# Matching a wanted volume per atom within crystals that contain silver

Among 9 crystals that contain silver, we seek one whose volume per atom equals 21.0 Å³ within 0.4 Å³, evaluating the candidates one after another with PBEsol in VASP 6.6.1. Each candidate's mean atomic mass, already known, appears in the table below.

<table>
<tr><th>candidate</th><th>structure</th><th>mean atomic mass (u)</th></tr>
<tr><td>Mg4Ag4BiSb3</td><td>P-43m</td><td>92</td></tr>
<tr><td>AlInAg2W4O16</td><td>P2</td><td>56</td></tr>
<tr><td>Cd2FeAgO4</td><td>P2/m</td><td>57</td></tr>
<tr><td>AgMo4</td><td>I4/mmm</td><td>98</td></tr>
<tr><td>CuAg2Sn3</td><td>R-3c</td><td>106</td></tr>
<tr><td>Ag2PdSnO4</td><td>I-4m2</td><td>63</td></tr>
<tr><td>NaAgSe</td><td>P4/mmm</td><td>70</td></tr>
<tr><td>Ag3Au</td><td>P4/mmm</td><td>130</td></tr>
<tr><td>Lu4Ag2AuIr</td><td>R-3m</td><td>163</td></tr>
</table>

Previous results for crystals that contain silver suggest that their volume per atom mostly rises with the mean atomic mass, being larger where the mean atomic mass is higher. This relation guided which candidates were tried. For the first candidate, Cd2FeAgO4, the calculation gives 12.4 Å³. To raise the result, we choose a crystal with a higher mean atomic mass, CuAg2Sn3 at 106 u, which gives 21.1 Å³. Its value matches the target of 21.0 Å³ within the tolerance, so this crystal is the one the search was looking for.